Task: find the biaxial strain in the (0001) plane at which AlGaPN (P3m1) has a mean nearest-neighbour distance of 2.0799 Å, give or take 0.0008 Å. Each run uses PBE in CP2K. Runs are only possible at -3, -2, -1 and 0 %.

Run one, at 0 %, returns 2.0818 Å.

So far the value is too high. Since stretching a crystal usually moves its atoms apart, the search moves to −2 %. The result is 2.0744 Å.

Somewhere between −2 % and 0 % the target is reached. The next run, at −1 %, gives 2.0777 Å.

Settings −1 % and 0 % sit next to each other. Their results lie either side of 2.0799 Å. Neither falls within the tolerance. The best available is 0 %, at 2.0818 Å. Drawing a line between the two results gives about −0.5 %.